**Target lattice parameter a for ZrH2 (fluorite): search over share of H replaced by O**

For ZrH2 (fluorite), the share of H replaced by O giving a lattice parameter a of 4.7961 Å within 0.0200 Å is located by calculations with PBE in VASP 6.6.1. Runs can be performed at 0, 12.5, 50, 75 and 100 %, and at no other setting.

Run 1 is made at 100 % and gives 5.1181 Å. The first run used the extreme setting at one end of the available range, and its value was already too high. Only settings on one side of it could therefore bring the value down, and the next run used 50 %, which gave 5.0369 Å. The result approached the target without reaching it. The next run, at 12.5 %, continues in that direction and gives 4.8709 Å. Not far enough yet, though in the right direction. At 0 %, further along, the result is 4.8076 Å. This meets the target within the tolerance. In total, four runs were needed.